Identifying a crystal with a prescribed band gap among crystals of space group Cc

The goal was to identify which of 12 crystals of space group Cc has a band gap of 5.748 eV to within 0.100 eV. For this purpose, the band gap was calculated with r2SCAN+rVV10 in VASP 6.6.1, one candidate after another. The geometries underlying these results were relaxed with r2SCAN in a preceding step.

For all candidates, the mean atomic mass is available in advance and is summarized below.

| candidate | mean atomic mass (u) |
|---|---|
| AsNO | 35 |
| AlGaInAs3 | 73 |
| SbNO | 51 |
| ZnInSiN3 | 42 |
| PNO | 20 |
| AlGaS3 | 39 |
| Mg2SiGeO6 | 25 |
| Si2Ge3Sn | 65 |
| YZnSiN3 | 37 |
| Nb2AsP | 73 |
| Ca2MgSe3 | 57 |
| MgZn3O4 | 36 |

Since earlier results for crystals of space group Cc show that a smaller band gap is mostly found where the mean atomic mass is higher, the search was directed accordingly.

For the first candidate, Si2Ge3Sn, we obtain a band gap of 0.601 eV. The value falls short of the target, and we therefore selected PNO, whose mean atomic mass of 20 u is lower. Its calculation gives 5.772 eV. This crystal is therefore the one sought, and the search ended after two runs.